The question to be answered is at which thickness of a film with (010) faces the density of states near the Fermi level of TaNbP2 (Pmm2) reaches 0.38 states/eV per atom, within 0.02 states/eV per atom. It is answered by calculations with PBEsol in GPAW. Calculations can be carried out at the following settings only: 5, 8.3, 11.6 and 14.9 Å.

A first run is made at 5 Å, and a value of 0.81 states/eV per atom is obtained. A result that is too high was obtained at the extreme setting used first. Hence only the settings on the remaining side need be considered. With 8.3 Å, the value 0.63 states/eV per atom is found. The change was in the right direction but too small. A run at 11.6 Å, further along, yields 0.48 states/eV per atom. The target has been approached but not reached. Continuing in the same direction, 14.9 Å is chosen, and 0.39 states/eV per atom is obtained. The result agrees with the target within the tolerance, so the search is stopped after four runs.